## Search over biaxial strain in the (001) plane for a target effective hole mass of LiMnPO4 (Pnma)

At which biaxial strain in the (001) plane does the effective hole mass of LiMnPO4 (Pnma) reach 3.180 mₑ, within 0.040 mₑ? Calculations with PBE in Quantum ESPRESSO 7.5 answer this. The available settings are limited to -2.4, -1.2, 0, +1.2 and +2.4 %.

At 0 %, the first calculation gives 2.905 mₑ. The result is too low, and one run cannot show the direction. So the next run is at -1.2 %, which gives 2.746 mₑ. Joined by a straight line, the last two runs reach the target at about +2.1 %. So the next run is at +2.4 %, the nearest setting available. It gives 3.175 mₑ. This lies within the tolerance. The search ends after three runs.